Objective: the strain along [100] under uniaxial stress at which Si2Sn (Cm) has a mean nearest-neighbour distance of 2.4596 Å, to within 0.0006 Å. Method: GFN1-xTB as implemented in tblite 0.8.0. Calculations are available only at the following settings: 0, +1.2, +2.4 and +3.6 %.

Starting at 0 %, the calculation returns 2.4471 Å. It is known that stretching a crystal usually moves its atoms apart. As the value so far is too low, the search moves to +2.4 %, which gives 2.4554 Å. From a straight line through the last two runs, the target lies at about +3.6 %. The run at +3.6 %, the closest available setting, gives 2.4592 Å. As this is within tolerance of the target value, no further runs are needed.